For HfSnO4 (Cmmm), we want to find the strain along [010] under uniaxial stress at which the volume per atom comes to 12.535 Å³, within 0.007 Å³. We answer this with calculations using PBE in VASP. Only the following settings are open to us for calculations: -1.5, -1, -0.5 and 0 %. Any answer must come from one of these.

We begin at 0 %. This first run gives 12.682 Å³. The value so far is too high. We know that stretching a crystal usually gives it more volume, so the next setting should lie on the side this points to. We try -1 %, which gives 12.585 Å³. If we draw a straight line through the last two results, it meets the target at roughly -1.52 %. We take the closest available setting, -1.5 %, and get 12.536 Å³. Because this is within the tolerance, the search is finished after three runs.

It helps to see all the runs side by side, so they are summarized below in the order in which they were done.

```
strain (%),volume per atom (Å³)
0,12.682
-1,12.585
-1.5,12.536
```